The question addressed here is which pressure yields a density of 9.05 g/cm³ for PbO2 (rutile), within 0.02 g/cm³. It is answered by WC calculations in SIESTA. Runs can be carried out at 0, 1.5, 3 and 6 GPa and at no other settings.

The first calculation, at 0 GPa, gives 8.95 g/cm³.

Because pressure raises the density, and the current value is too low, the search was moved to 3 GPa. There, 9.17 g/cm³ was obtained.

A linear estimate from the last two runs places the target at about 1.4 GPa. The calculation is therefore performed at 1.5 GPa, the closest available setting, and yields 9.06 g/cm³.

Since the deviation from 9.05 g/cm³ is within the tolerance, this setting was accepted and the search was terminated after three runs.